Minimum direct gap of Ba2TiSnO6 (P4mm) as a function of biaxial strain in the (001) plane

For Ba2TiSnO6 (P4mm), the biaxial strain in the (001) plane is to be found at which the minimum direct gap equals 2.929 eV to within 0.030 eV. The question is answered by calculations with PBEsol, using GPAW 26.7.0. Relaxation of the crystal structures had been carried out with PBE in advance. No settings other than -2, -1, 0, +1 and +2 % were considered in the calculations.

At 0 %, the first run yields 2.687 eV. As the value is too low and a single run gives no direction, a further run at +1 % is required. It gives 2.558 eV.

By a linear estimate from the last two runs, the target lies at about −1.9 %. The run is made at the nearest available setting, −2 %, and gives 2.946 eV. The target 2.929 eV is thereby reached within the tolerance, and no further runs were made.